Among 11 crystals that contain cobalt, one is sought whose density of states near the Fermi level equals 1.46 states/eV per atom, to within 0.04 states/eV per atom. Candidates are calculated one after another with vdW-DF-cx, using SIESTA 5.4.2. Structural relaxation preceded these calculations and was performed with PBE.

Each candidate's mean atomic mass has been determined previously and is shown below.

| candidate | structure | mean atomic mass (u) |
|---|---|---|
| CoRu2 | CdI2 type | 87.02 |
| Fe3Co2Ni | P-3m1 | 57.35 |
| Al5CoNi4 | P4/m | 42.86 |
| SrCo2As2 | I4/mmm | 71.07 |
| Mn3CoSi4 | R3 | 42.01 |
| Mn3Co3Ge2 | Amm2 | 60.86 |
| Co3NiB2 | Fmm2 | 42.85 |
| CoRh | R-3m | 80.92 |
| Al5CoAg2 | P-3m1 | 51.20 |
| Co5NiRu | Cm | 64.92 |
| AlCoCu2 | Cmmm | 53.25 |

The choice of candidates rests on earlier findings for crystals that contain cobalt, according to which their mean atomic masses and densities of states near the Fermi level mostly increase together. For Mn3CoSi4, the first candidate, the density of states near the Fermi level is found to be 0.73 states/eV per atom. As the result is too low, Co5NiRu is chosen next, its mean atomic mass of 64.92 u being higher. It produces 1.49 states/eV per atom. Accordingly, this is the crystal sought, and no further candidates need to be examined.